For GaSb3Te2Se4 (single layer), the biaxial strain in its plane is varied until the film height is 8.15 Å within 0.01 Å. Each run is a PBE calculation in the unnamed code. Calculations are available at -0.5, 0, +0.5 and +1 % and at no other settings.

At 0 % the result is 8.08 Å. That is too low, and one run does not show which way to go, so a second run is made at +1 %. It gives 7.92 Å. A straight line through the last two runs reaches the target at about −0.44 %. The nearest available setting is −0.5 %, which gives 8.16 Å. The search ends with this run, as the result lies within the tolerance.